This entry documents a search for the pressure at which GeSb2Se4 (I-4m2) attains a volume per atom of 26.073 Å³ (tolerance 0.040 Å³), using PBE in GPAW. The search is restricted to the computed settings, namely 0, 0.5, 1 and 1.5 GPa.

At 0 GPa, the initial calculation yields 26.581 Å³. As pressure lowers the volume per atom, and the value obtained so far was too high, the search continued with 1 GPa. The result was 26.090 Å³. As the result falls within the tolerance, the search is complete.